# Search for a target band gap among crystals that contain barium

I look among 12 crystals that contain barium for one with a band gap of 2.73 eV, to within 0.10 eV. Each candidate is calculated in turn with PBEsol in CP2K.

Table of formation energy for the candidates, taken from earlier calculations:

| candidate | formation energy (eV/atom) |
|---|---|
| BaCdSi2 (Amm2) | -0.1003 |
| BaCa7Zn4S12 (Pm) | -1.6835 |
| Ba2TaSnO6 (P4/mmm) | -2.6384 |
| BaAl4 (I4/mmm) | -0.2565 |
| BaTaAsO2 (P4/mmm) | -1.8861 |
| BaSO3 (P2_1/m) | -2.2819 |
| BaCaSO (Cmcm) | -2.3313 |
| BaSrHf2O6 (Fm-3m) | -3.5249 |
| BaSrZr2O6 (R3m) | -3.3674 |
| Ba2ZnWS6 (Fm-3m) | -1.1492 |
| Ba2NCl (R-3m) | -1.4639 |
| Ba2CaWO6 (Fm-3m) | -2.9540 |

My choice follows earlier results for crystals that contain barium, in which a higher formation energy mostly came with a smaller band gap.

First candidate: Ba2TaSnO6. Its band gap comes out as 0.00 eV. The result is too low. Next is BaSrHf2O6, with a formation energy of -3.5249 eV/atom, which is lower. It gives 3.60 eV. Taking the last two results as a straight line, the target lies at a formation energy near -3.3107 eV/atom, so I calculate BaSrZr2O6 (-3.3674 eV/atom) next: 3.15 eV. Above target, so I go to Ba2CaWO6, with a higher formation energy of -2.9540 eV/atom, and get 2.79 eV. This is the crystal I was looking for, and the search ends after four runs.